Aim of this series: the biaxial strain in the (001) plane giving Cd2As3I (C2/c) a band gap of 0.534 eV within 0.020 eV, found from runs with PBEsol in the unnamed code. Settings available for the runs: 0, +1.5, +3 and +4.5 %. Nothing in between could be run.

The series began at 0 %, with a result of 0.754 eV. The result of the first run, made at an end of the range of settings, was too high. That left only the settings on one side. +1.5 % was tried next and gave 0.672 eV. A straight line through the last two runs reached the target at about +4.0 %. The nearest available setting was +4.5 %, which gave 0.478 eV. Fitting a straight line to the last two runs gave about +3.6 %. The closest setting on hand, +3 %, was run next and gave 0.578 eV. The search ended without a match. The target, 0.534 eV, lay between the results for +3 % and +4.5 %, two neighbouring settings, yet both missed it by more than the tolerance. +3 % came closest at 0.578 eV. Linear interpolation put the target at roughly +3.7 %.